The aim is to find, among 9 crystals that contain indium, one with an estimated Vickers hardness of 4.0 GPa within 0.1 GPa. Candidates are calculated one after the other with PET-MAD-S 1.6 in UPET.

The following table gives each candidate with its bulk modulus, taken from earlier calculations.

| candidate | bulk modulus (GPa) |
|---|---|
| Al2InAsP2 (Cm) | 69.45 |
| Ga3In2N5 (R3m) | 163.07 |
| GaIn5P6 (P3m1) | 66.70 |
| InBSbAs (R3m) | 66.12 |
| In4AsN3 (P-43m) | 105.57 |
| Al2InBAs4 (P3m1) | 73.38 |
| AlIn4As4P (R3m) | 60.31 |
| Al5InAs3P3 (Cm) | 70.50 |
| In4SbAs2P (R3m) | 54.05 |

Since earlier results for crystals that contain indium mostly pair a higher bulk modulus with a higher estimated Vickers hardness, the candidates are chosen accordingly.

For the first candidate, GaIn5P6, the estimated Vickers hardness comes out as 4.9 GPa. The value is too high, so we turn to In4SbAs2P, whose bulk modulus is lower at 54.05 GPa. Its result is 3.7 GPa. Joining the last two results by a straight line gives about 57.21 GPa as the bulk modulus for the target. AlIn4As4P, with 60.31 GPa, is nearest among those left and gives 4.2 GPa. After three runs, the search was closed without finding the sought crystal. The results indicate that a match requires bulk modulus from 54.05 GPa to 60.31 GPa. None of the candidates not yet computed lies within these bounds. The best result was 4.2 GPa, obtained for AlIn4As4P.